For Ga2O3 (C2/m), the strain along [010] under uniaxial stress is sought at which a density of 5.471 g/cm³ is obtained, with a tolerance of 0.005 g/cm³. All runs were carried out with GFN1-xTB in tblite. Runs can be carried out at 0, +1.2, +2.4 and +3.6 % and at no other settings.

The first calculation, at 0 %, gives 5.567 g/cm³.
It is known that stretching a crystal usually lowers its density. With the value so far too high, +1.2 % was therefore calculated next, giving 5.538 g/cm³.
The last two runs define a straight line that meets the target near +4.0 %. The closest setting that can be used is +3.6 %, which gives 5.472 g/cm³.
Since the deviation from 5.471 g/cm³ is within the tolerance, this setting was accepted and the search was terminated after three runs.

In the following table, every run described above is reported in the order of execution.

| strain (%) | density (g/cm³) |
|---|---|
| 0 | 5.567 |
| 1.2 | 5.538 |
| 3.6 | 5.472 |